The task is to find, among 11 crystals that contain lithium, a crystal whose band gap is 2.49 eV to within 0.20 eV. Each candidate is calculated separately using Quantum ESPRESSO with PBE+D2. For the structures I used geometries previously relaxed with PBEsol. The candidates are listed below with their known values of mean atomic mass.

```
candidate           mean atomic mass (u)
LiCl (rock salt)                      21
Li4H8Br3ClO4 (Pm)                     19
LiAgCl2 (R-3m)                        46
LiAl3 (Cu3Au type)                    22
LiFePO4 (Fdd2)                        23
LiH2ClO (Cmcm)                        12
LiMnPd2 (Heusler)                     69
NaLiAl2O4 (C2/m)                      18
Li2Si (R-3m)                          14
LiCuAgTe2 (C2/m)                      87
LiFePO4 (Pnma)                        23
```

Among crystals that contain lithium, earlier results show that a higher mean atomic mass mostly goes with a smaller band gap. I let this guide which candidate to try.

Starting with LiCl, I get 6.56 eV for the band gap.

Since the result is too high, I moved to LiAgCl2, whose mean atomic mass is higher at 46 u. The result is 2.62 eV.

With this result, I have found the crystal I was looking for, after two runs.